A wanted band gap among crystals of space group R-3m

Which of 12 crystals of space group R-3m has a band gap of 2.213 eV, within 0.100 eV? This is found by calculations with HSE06@PBE in GPAW, one candidate at a time. For the structures, an earlier relaxation with PBE was used. The mean atomic mass is already known for each candidate. It is listed below.

```
candidate   mean atomic mass (u)
NaInF4                      35.6
Rb2Sn2O3                    65.2
SrCaO2                      39.9
LaAgO2                      69.7
MgZnO2                      30.4
MgZn3Sn2O8                  41.8
NaLuS2                      65.5
CsRbH2                      55.1
Cs4CdHgTe2                 137.5
BaC2                        53.8
Ge5SnN8                     42.4
Mg4ZnO5                     24.3
```

It has been found for crystals of space group R-3m that, where the mean atomic mass is higher, the band gap is mostly smaller. This guides the search.

For CsRbH2, taken first, a band gap of 3.450 eV is found.

The value is too high. The next candidate, NaLuS2, has a higher mean atomic mass (65.5 u). For it, 3.412 eV is obtained.

This is too high. So a crystal with a higher mean atomic mass is taken next: LaAgO2, with 69.7 u. It gives 4.187 eV.

The rule of thumb fails for LaAgO2. Its result lies further from the target. The mean atomic mass alone is not enough. The search proceeds. To bring the value down, we pick a crystal with a higher mean atomic mass, Cs4CdHgTe2 at 137.5 u. It gives 2.271 eV.

With this crystal, the search is complete after four runs.